Tuning the volume per atom of LaGaO3 (R-3c) through the strain along [1-100] under uniaxial stress

Using UPET 0.3.1 at the PET-OMat-S level, I search for the strain along [1-100] under uniaxial stress that brings the volume per atom of LaGaO3 (R-3c) to 12.26 Å³, with a tolerance of 0.01 Å³. For this question I was limited to 0, +1.2, +2.4 and +3.6 %.

At 0 %, the first calculation yields 12.19 Å³. At this point my result was too low. It is known that stretching a crystal usually gives it more volume, so the next setting I chose was +1.2 %, and it yielded 12.25 Å³. The result agrees with 12.26 Å³ within the tolerance, which concluded the search. In total I made two runs.